To find the pressure at which Rb5AgTe3 (P-62m) has a density of 4.09 g/cm³ (within 0.06 g/cm³), I ran MACE-MPA-0 calculations in MACE 0.3.16. Only 0, 1, 2 and 4 GPa are available as settings for the runs.

At 4 GPa, the first calculation gives 4.56 g/cm³. So far the value is too high. The next setting follows from the fact that pressure raises the density, which points to 1 GPa. Its result is 3.73 g/cm³. A linear estimate from the last two points puts the target near 2.3 GPa. The closest setting that can be run is 2 GPa, and it gives 4.05 g/cm³. With this result inside the tolerance, the search is complete after three runs.